## Search for a given maximum zone-centre phonon frequency without LO shift among crystals that contain zinc

For 11 crystals that contain zinc, the maximum zone-centre phonon frequency without LO shift is calculated successively with PET-OMAD-S in UPET 0.3.1 until one is found with a value of 754.34 cm⁻¹, within 20.00 cm⁻¹. The volumes per atom of the candidates are known from previous calculations and are given below.

| candidate | structure | volume per atom (Å³) |
|---|---|---|
| Zn2Ge2N3Cl3 | R3 | 14.420 |
| Zn7CdTe8 | R3m | 28.741 |
| SrZn2N2 | P-3m1 | 13.163 |
| MgZnCdO3 | P3m1 | 13.166 |
| ZnSnAsP | R3m | 23.613 |
| ZnPb5SeS5 | P2 | 25.817 |
| Zn6GeSn | Pmm2 | 16.679 |
| Zn3Cd3SeS5 | Cm | 22.405 |
| ZrZnIr2 | Heusler | 15.359 |
| ZnSiO3 | R-3 | 9.009 |
| Zn2PI | P-6m2 | 20.500 |

In crystals that contain zinc, a larger volume per atom has usually been associated with a lower maximum zone-centre phonon frequency without LO shift. This observation, limited to crystals that contain zinc, guides the order in which candidates are examined.

The first calculation concerns Zn6GeSn and yields a maximum zone-centre phonon frequency without LO shift of 202.73 cm⁻¹. As the result is too low, ZnSiO3 is chosen next, its volume per atom of 9.009 Å³ being smaller. It produces 765.20 cm⁻¹. With this value the search is complete, as this crystal meets the requirement.